Which of 10 crystals that contain sodium has an elastic constant C11 of 38.57 GPa, within 2.00 GPa? To answer this, we calculate the elastic constant C11 with WC in SIESTA, one candidate at a time.

The following table shows the volume per atom of the candidates, as found in earlier calculations.

| candidate | structure | volume per atom (Å³) |
|---|---|---|
| NaAuCl2 | P4/mmm | 20.8 |
| NaH | rock salt | 13.9 |
| Na3SI | Pm-3m | 29.5 |
| NaGe2 | CdI2 type | 23.8 |
| Na4HgAs2 | R-3m | 27.9 |
| Na4HgSb2 | R-3m | 33.0 |
| NaLiCu2Se2 | P4mm | 17.6 |
| NaSbSe2 | R-3m | 25.8 |
| Na7AgO4 | R-3m | 20.1 |
| KNaHI | P4mm | 31.4 |

Earlier results for crystals that contain sodium show that those with a larger volume per atom mostly have a lower elastic constant C11, and this guides the choice of candidates.

Our first choice is NaSbSe2, and its elastic constant C11 turns out to be 81.92 GPa.

This is too high, so a crystal with a larger volume per atom comes next: Na4HgSb2, with 33.0 Å³. It gives 38.79 GPa.

This crystal therefore meets the target, and the search stops after two runs.